**Search over pressure for a target band gap in MgTe (P6_3mc)**

At which pressure does the band gap of MgTe (P6_3mc) come to 2.922 eV, within 0.030 eV? We answer this with calculations using PBE in SIESTA. The setup permits runs at 0, 1.5, 3 and 4.5 GPa. No intermediate or further settings enter the calculation.

At 0 GPa, the first calculation yields 2.410 eV. The value from the first run is too low. That run used an extreme setting, so the search moves to the one side left open and tries 3 GPa. The result is 2.761 eV. A straight line through the last two runs reaches the target at about 4.4 GPa. The nearest available setting is 4.5 GPa, and it gives 2.920 eV. This lies within the tolerance, and the search ends after three runs.